We look for the biaxial strain in the (110) plane that gives ThAl2Au2 (P4/nmm) an in-plane stress of −2.8 GPa, to within 0.3 GPa. Each run is a PBEsol calculation in the unnamed code. Each run must use one of the listed settings. These are -1.5, -0.75, +0.75 and +1.5 %.

We start at −0.75 %. The result is −1.5 GPa.

Here the result is too high. It is known that more stretching needs more tensile stress. Following this, we try −1.5 %. It yields −2.9 GPa.

This is within the tolerance. The search ends.

Between the runs, an interpolation puts exactly −2.8 GPa at about −1.446 %.